The question is which of 10 films that contain tantalum has a work function of 4.515 eV, within 0.050 eV. The work function is calculated for one candidate at a time with PBE in Quantum ESPRESSO 7.5.

The table below lists one value per candidate. That value is the mean nearest-neighbour distance, taken from earlier calculations.

| candidate | crystal structure | film | mean nearest-neighbour distance (Å) |
|---|---|---|---|
| TaNbC(11-20) | P3m1 | 4.7 Å | 2.11 |
| TaWMo(010) | Fmm2 | 9.2 Å | 2.73 |
| Hf2TaC3(001) | I4/mmm | 13.7 Å | 2.22 |
| HfTaO4(11-20) | R-3m | 7.1 Å | 2.01 |
| TaNb2N3(10-10) | P-62m | 13.4 Å | 2.15 |
| TaWSi2GeC(100) | – | 8 Å, C at the surface | 2.25 |
| Ta2NbGe6(001) | C222 | 20.5 Å | 2.64 |
| Ta3CN2(010) | Amm2 | 4.6 Å | 2.02 |
| TaNbCN(11-20) | R3m | 6.3 Å | 2.09 |
| Ta2NbRu3(110) | P4/mmm | 6.5 Å | 2.66 |

The choice of candidate follows a rule for films that contain tantalum. In earlier results, a larger mean nearest-neighbour distance mostly came with a larger work function.

The calculation for TaNb2N3(10-10) comes first. Its work function is 3.976 eV.

The target is higher. Hence TaWSi2GeC(100) is tried, whose mean nearest-neighbour distance is larger at 2.25 Å. Its value is 4.510 eV.

This crystal meets the target of 4.515 eV. The search ends here.